**Among crystals that contain tantalum: which crystal has the density we need**

The task: among 10 crystals that contain tantalum, find one whose density is 7.918 g/cm³, within 0.300 g/cm³. We run optB88-vdW in CP2K 2026.2 for one crystal at a time.

Here is the mean atomic mass of each candidate. These values are already known.

| candidate | mean atomic mass (u) |
|---|---|
| TaSi (Cmmm) | 104.5 |
| ScTaS6 (Pm) | 52.3 |
| TaMoC2 (P4/mmm) | 75.2 |
| TaAs (rock salt) | 127.9 |
| TaSi2 (P6_422) | 79.0 |
| TaGeSnC (Pmm2) | 96.1 |
| ScTaCl8 (P2) | 51.0 |
| HfTa3C4 (Pmmm) | 96.2 |
| TaS2 (R-3m) | 81.7 |
| TaN (zinc blende) | 97.5 |

We can lean on earlier results for crystals that contain tantalum. In those, crystals with a higher mean atomic mass mostly had a higher density. The choice follows this trend.

First up is TaSi, with a density of 10.907 g/cm³. This is too high, so we go to a crystal with a lower mean atomic mass. That is TaS2, with 81.7 u. Its result is 6.904 g/cm³. The result is too low. We move to a higher mean atomic mass and take TaGeSnC (96.1 u). It gives 7.819 g/cm³. The search is over after three runs: this crystal is the one we were looking for.